# Search over biaxial strain in the (0001) plane for a chosen mean nearest-neighbour distance of SiGe (wurtzite)

This search looks for the biaxial strain in the (0001) plane at which the mean nearest-neighbour distance of SiGe (wurtzite) equals 2.4127 Å within 0.0020 Å. Each run is a PBE calculation in GPAW. In this workflow I am limited to the settings -2.4, -1.6, -0.8 and 0 %.

The run at 0 % comes first and gives 2.4250 Å. At this point the result was too high. It is known that stretching a crystal usually moves its atoms apart, so the next run used −0.8 % and gave 2.4119 Å. This meets the target: −0.8 % gives 2.4119 Å. I needed two runs.